Si2N2O (Cmc2_1): setting the minimum direct gap with the thickness of a film with (110) faces

Using PBE+D2 in Quantum ESPRESSO 7.5, we look for the thickness of a film with (110) faces that brings the minimum direct gap of Si2N2O (Cmc2_1) to 3.88 eV, with a tolerance of 0.01 eV. For the geometry, we relied on structures that had already been relaxed with PBE. The available settings are limited to 4.7, 9.4, 14.2 and 18.9 Å.

At 9.4 Å, the first calculation yields 3.78 eV. Since the value is too low and one run shows no direction, we add a run at 18.9 Å. It comes out at 3.88 eV. That does it: 18.9 Å gives 3.88 eV, close enough to the target of 3.88 eV. In all, we made two runs.